For CdTe (zinc blende), the strain along [001] under uniaxial stress is varied until the minimum direct gap equals 1.791 eV within 0.005 eV. All runs use B3LYP+D3(BJ) in the unnamed plane-wave code. A separate PBEsol relaxation preceded these calculations. Only the settings 0, +1.2, +2.4 and +3.6 % can be used for runs.

At 0 %, the first result is 1.888 eV. The result from the first run, made at one end of the settings, is too high. The search is thus confined to one side, and +2.4 % follows. The value obtained is 1.827 eV. A straight line through the two latest results meets the target at about +3.8 %. The setting +3.6 % is taken as nearest and gives 1.793 eV. This is within the tolerance of the target, and the search ends.